This study seeks the biaxial strain in the (001) plane that brings the band gap of Sn2SeS3 (P2_1/m) to 0.76 eV, within 0.01 eV, by means of PBE+D3(BJ) calculations with GPAW. Runs could be performed exclusively at -2.25, -1.5, -0.75 and 0 %, and no intermediate settings were considered.

The search starts at 0 % and returns 0.81 eV.

A result that is too high at the outermost setting leaves only one direction open. The subsequent run therefore used -1.5 %, for which the value was 0.73 eV.

A linear estimate based on the last two runs places the target near -0.94 %. The closest available setting is -0.75 %, which yields 0.78 eV.

The target of 0.76 eV lies between the results for -1.5 % and -0.75 %, which are neighbouring settings, but neither result falls within the tolerance. The closer of the two is -0.75 %, at 0.78 eV. Linear interpolation between them reaches the target at approximately -1.05 %.